Calculations with HSE06@PBE in GPAW 26.7.0 are used to find a strain along [110] under uniaxial stress for BiClO (P4/nmm). At that setting, the band gap should equal 3.579 eV within 0.007 eV. The geometries were not relaxed with the same method. They had been relaxed with PBE+D3(BJ) in advance. Calculations are available only at the following settings: 0, +1.5, +3 and +4.5 %.

At +3 %, the starting point, the value is 3.565 eV. The value is below the target. The direction to move is not yet known, so we try +4.5 %. The result is 3.484 eV. The result moved further from the target. The next setting, +1.5 %, lies on the other side. There the value is 3.601 eV. The settings +1.5 % and +3 % are neighbours, and the target of 3.579 eV lies between their results. Neither result is within the tolerance. The closest is +3 %, with 3.565 eV. A straight line between the two results reaches the target at about +2.4 %.